# Screening crystals of space group P-3m1 that contain mercury for a chosen volume per atom

In this section I try to find which of 11 crystals of space group P-3m1 that contain mercury has a volume per atom of 29.76 Å³ to within 0.50 Å³, calculating the volume per atom of one candidate after another with r2SCAN in VASP.

The mean atomic mass of every candidate is already known and is listed in the table below.

```
candidate   mean atomic mass (u)
HgPt2S3                      114
Hg2SnTe2Se                   142
HgPt2Te3                     162
Be2HgP2                       56
Hg3Se2S                      132
La3CdHg2                     155
Hg3Te2S                      148
Hg2PbS3                      117
HgPd2Te3                     133
Al2HgC2                       56
HgPt2Se3                     138
```

The choice of candidates was guided by earlier results for crystals of space group P-3m1 that contain mercury, which show that those with a higher mean atomic mass mostly have a larger volume per atom as well. The first calculation was done for Hg2PbS3, and the result is 22.75 Å³. The result is too low, which points to a higher mean atomic mass. The next candidate is therefore La3CdHg2, with a mean atomic mass of 155 u, and it gives 29.82 Å³. As this falls within the allowed deviation from 29.76 Å³, this crystal is the one that was sought, and the search stopped here.